The search looks among 12 crystals that contain oxygen for one with a minimum direct gap of 1.191 eV, within 0.100 eV. Each candidate is calculated in turn with LDA in VASP.

The formation energy of every candidate is known from earlier calculations. It is listed in the following table.

\begin{tabular}{lrr}
\hline
candidate & structure & formation energy (eV/atom) \\
\hline
TiMn2SnO6 & R3 & -2.16 \\
Ti2SnPb3O9 & Cmmm & -2.35 \\
YBiTeO2 & I4mm & -2.20 \\
NbBO4 & I4\_1/amd & -3.05 \\
Si3SnO8 & R3m & -2.65 \\
ZrGeO4 & P2\_1 & -2.88 \\
SrZrHfPbO6 & F-43m & -3.28 \\
ZrTi2Pb3O9 & P4/mmm & -2.69 \\
ScInO3 & R3c & -2.91 \\
SrTiSeO2 & Pmm2 & -2.61 \\
MgHfO3 & P4mm & -3.24 \\
ZrHfSi2O8 & I-4m2 & -3.61 \\
\hline
\end{tabular}

Earlier results for crystals that contain oxygen suggest a rule. A higher formation energy mostly comes with a smaller minimum direct gap. Candidates were chosen with this in mind.

1. The first candidate is Ti2SnPb3O9. Its minimum direct gap is 2.303 eV.
2. This is too high. A crystal with a higher formation energy is next. This is TiMn2SnO6, with a formation energy of −2.16 eV/atom. It gives 0.463 eV.
3. By a linear estimate, the target lies at a formation energy of about −2.24 eV/atom. The nearest candidate left is YBiTeO2 (−2.20 eV/atom). It gives 1.544 eV.

Of the values computed in three runs, the one for YBiTeO2 (1.544 eV) came closest. By those results and the search rule, the wanted crystal should have a formation energy between −2.20 eV/atom and −2.16 eV/atom. No untried candidate falls there, so the search ends without a result.